**Search over share of Te replaced by S for a specified maximum zone-centre vibration frequency of CdTe (zinc blende)**

We require the share of Te replaced by S that brings the maximum zone-centre vibration frequency of CdTe (zinc blende) to 255.7 cm⁻¹ (tolerance 5.0 cm⁻¹). Runs were made with UPET at the PET-OMAD-S level. Only the settings 0, 25, 50, 75 and 100 % are available for calculation.

The first run, at 0 %, gives 148.1 cm⁻¹. The first result, taken at the end of the range, falls short of the target. That leaves settings on one side only, and 50 % is tried next, giving 252.3 cm⁻¹. This meets the target of 255.7 cm⁻¹ within tolerance. The search is complete after two runs.